The aim is to find which of 13 crystals that contain sulfur has a mean nearest-neighbour distance of 2.93 Å, to within 0.02 Å. The mean nearest-neighbour distance is calculated for one candidate at a time with LDA in SIESTA 5.4.2.

The table below lists the known mean atomic mass of each candidate.

\begin{tabular}{lr}
\hline
candidate & mean atomic mass (u) \\
\hline
Zn4TeSe2S (P3m1) & 72 \\
ZnAg2GeS4 (I-4) & 60 \\
MgCdS2 (P3m1) & 50 \\
MgSnTeS (Pmn2\_1) & 76 \\
ZrHfSO (P3m1) & 79 \\
Li2Be2CS (P4mm) & 13 \\
NbPtS4 (P2/m) & 69 \\
GeS (WC type) & 52 \\
Pb4Se3S (P-6m2) & 137 \\
WMoS4 (Cm) & 68 \\
Li2AuAsS4 (P-42m) & 52 \\
Zn2CdSe2S (P3m1) & 72 \\
HgS (P6\_3mc) & 116 \\
\hline
\end{tabular}

Among crystals that contain sulfur, a higher mean atomic mass has mostly gone with a larger mean nearest-neighbour distance in earlier results. This trend is used to choose which candidate to try.

A first calculation, for WMoS4, returns 2.39 Å. With the value below the target, a candidate with a higher mean atomic mass is needed, and HgS (116 u) gives 2.54 Å. Since the result is below the target, Pb4Se3S is chosen next for its higher mean atomic mass of 137 u. Its result is 2.93 Å. This crystal is therefore the one being looked for.